Finding a chosen elastic constant C12 among crystals with the Heusler structure that contain tungsten

The aim is to find, among 9 crystals with the Heusler structure that contain tungsten, a crystal whose elastic constant C12 is 156.3 GPa, to within 2.0 GPa. Candidates are calculated one after the other using PET-MAD-S 1.6 in UPET. For each candidate, the formation energy is known from earlier calculations:

```json
[
  {"candidate": "AgRu2W", "formation energy (eV/atom)": 0.292},
  {"candidate": "IrWGe2", "formation energy (eV/atom)": 0.215},
  {"candidate": "Ti2TaW", "formation energy (eV/atom)": 0.067},
  {"candidate": "PtWGe2", "formation energy (eV/atom)": 0.211},
  {"candidate": "TaWMo2", "formation energy (eV/atom)": -0.129},
  {"candidate": "NbWMo2", "formation energy (eV/atom)": -0.086},
  {"candidate": "RuWMo2", "formation energy (eV/atom)": 0.191},
  {"candidate": "RuWGe2", "formation energy (eV/atom)": 0.195},
  {"candidate": "TaNb2W", "formation energy (eV/atom)": -0.019}
]
```

The choice here is guided by earlier results for crystals with the Heusler structure that contain tungsten, where a higher formation energy has mostly come with a higher elastic constant C12.

Starting with TaWMo2, the calculation gives 132.7 GPa. The value falls short, so the search turns to TaNb2W, whose formation energy is higher at −0.019 eV/atom. Its result is 128.2 GPa. This does not follow the rule of thumb: TaNb2W moves away from the target. Other factors besides the formation energy play a part, so more candidates are tried. To bring the value up, a crystal with a higher formation energy is needed. Ti2TaW, with a formation energy of 0.067 eV/atom, gives 156.2 GPa. The result falls within the tolerance, so this crystal is the answer and no more candidates need checking.